At what biaxial strain in the (001) plane does the band gap of SrZrTiPbO6 (F-43m) reach 2.255 eV, to within 0.010 eV? In this example we answer that question with PBE calculations in Quantum ESPRESSO 7.5. Runs are possible at 0, +1.2, +2.4 and +3.6 %, and at no other settings in between or beyond these.

The first run, at 0 %, gives 2.484 eV. Our first run sat at one end of the range of settings, and the value it gave was too high. The only way forward is towards the other end, so we try +2.4 % next and obtain 2.326 eV. A straight line through the last two runs reaches the target at about +3.5 %. The nearest setting available is +3.6 %, which gives 2.249 eV. That falls within the tolerance, and the search is complete.